### The biaxial strain in the (001) plane at which Ba2SeS (P4/mmm) reaches a target maximum zone-centre phonon frequency without LO shift

The maximum zone-centre phonon frequency without LO shift of Ba2SeS (P4/mmm) is to be brought to 157.8 cm⁻¹, within 0.6 cm⁻¹, by adjusting the biaxial strain in the (001) plane. Each setting is calculated with PBEsol using Quantum ESPRESSO. Calculations are available only at the following settings: 0, +1.2, +2.4 and +3.6 %.

Starting at +1.2 %, the result is 149.7 cm⁻¹. This is too low, and one run does not show which way to move, so a second run is made at +3.6 %. It gives 157.5 cm⁻¹. As this falls within the tolerance, the search is complete.